### Finding the pressure that gives In2Co (Fddd) a chosen density of states near the Fermi level

Task: find the pressure that brings the density of states near the Fermi level of In2Co (Fddd) to 0.912 states/eV per atom. The result may deviate by 0.004 states/eV per atom. We compute with PBEsol in the unnamed code. Only the following settings can be computed: 0, 2.5, 5, 7.5 and 10 GPa.

First run: at 0 GPa, the value is 0.945 states/eV per atom. An extreme setting was tried first. The value there is too high. Only one direction is left open. Setting 5 GPa is run next. It yields 0.902 states/eV per atom. The results at 0 GPa and 5 GPa bracket the target. We try 2.5 GPa, which lies in between. The value is 0.923 states/eV per atom. No available setting meets the target of 0.912 states/eV per atom. It falls between the results for 2.5 GPa and 5 GPa. These two settings are neighbours. Neither is close enough. The nearer one is 5 GPa at 0.902 states/eV per atom. Linear interpolation puts the target near 3.8 GPa.